Effective hole mass of crystals that contain oxygen: selection of a candidate

Which of 9 crystals that contain oxygen has an effective hole mass of 2.122 mₑ, within 0.040 mₑ? Candidates are calculated one at a time with PBE in GPAW 26.7.0. Before the calculations, the structures were relaxed using PBEsol. The following table gives the minimum direct gap of every candidate. These values come from earlier calculations.

| candidate | structure | minimum direct gap (eV) |
|---|---|---|
| AlInCu2O4 | P2/m | 1.14 |
| HfSi2SnO8 | I-4m2 | 2.98 |
| BaSrCdO3 | Imm2 | 0.88 |
| MgZnGe2O6 | R3 | 3.16 |
| Mg2Pt3O8 | R-3m | 1.84 |
| AlInO3 | R-3c | 2.20 |
| ScIn3O6 | Cm | 1.97 |
| HfZn2GeO6 | R3 | 3.13 |
| Y3ClO4 | P4/mmm | 2.14 |

For crystals that contain oxygen, earlier results indicate that the effective hole mass is mostly larger when the minimum direct gap is larger. This rule guided the next choice.

HfZn2GeO6 is calculated first. Its effective hole mass is 3.485 mₑ. The value is above the target, and Mg2Pt3O8, with a smaller minimum direct gap of 1.84 eV, is tried next. It gives 1.905 mₑ. From the last two results, a linear estimate gives roughly 2.02 eV for the minimum direct gap. The candidate left that comes nearest is ScIn3O6 (1.97 eV). It gives 2.195 mₑ. Based on the results and the rule used to guide the search, the crystal sought should have a minimum direct gap between 1.84 eV and 1.97 eV. None of the remaining candidates falls within these limits, so the search was stopped. The nearest value came from ScIn3O6 (2.195 mₑ).